### Dependence of the volume per atom of ScGe2SbTe5 (P3m1) on pressure

We sought the pressure at which the volume per atom of ScGe2SbTe5 (P3m1) reaches 27.97 Å³ within 0.06 Å³, using rev-vdW-DF2 calculations in Quantum ESPRESSO 7.5. Calculations are available only at the following settings: 0, 0.5, 1 and 2 GPa.

The first setting, 0 GPa, gives a value of 29.14 Å³. It is known that pressure lowers the volume per atom. As the value so far was too high, the search moved to 0.5 GPa, where the result was 28.81 Å³.

From a linear estimate based on the last two runs, the target should be reached near 1.77 GPa. The run at 2 GPa, the nearest available setting, gives 27.95 Å³. The result is within the tolerance, so no further runs were required.